# Mean nearest-neighbour distance of ZnGa4CdO8 (F-43m) as a function of biaxial strain in the (001) plane

SevenNet-l3i5 calculations with SevenNet 0.13.0 locate the biaxial strain in the (001) plane giving ZnGa4CdO8 (F-43m) a mean nearest-neighbour distance of 2.003 Å (tolerance 0.002 Å). The accessible settings are restricted to -4.5, -3, -1.5 and 0 %.

The run at 0 % returns 2.031 Å. With the value too high, the next step follows from physics: stretching a crystal usually moves its atoms apart. Hence -1.5 %, giving 2.018 Å. A linear estimate from the last two runs points to about -3.2 %. We run the nearest setting, -3 %, and obtain 2.003 Å. This is within tolerance, and the search ends.

The following table collects all runs above, in order of execution.

| strain (%) | mean nearest-neighbour distance (Å) |
|---|---|
| 0 | 2.031 |
| -1.5 | 2.018 |
| -3 | 2.003 |